**Target density for La2CdMoO6 (R-3): scan of biaxial strain in the (0001) plane**

Sought: the biaxial strain in the (0001) plane at which La2CdMoO6 (R-3) has a density of 7.195 g/cm³, within 0.009 g/cm³. Calculations with PBEsol in Quantum ESPRESSO. Of all settings, only -3, -2, -1 and 0 % can be used for runs.

Run 1 at 0 %: 7.071 g/cm³.

The value so far is too low. Since stretching a crystal usually lowers its density, the next setting is −2 %, which gives 7.198 g/cm³.

That matches 7.195 g/cm³ within tolerance, and the search stops here, after two runs.

Exactly 7.195 g/cm³ lies at about −1.95 %, interpolated between runs.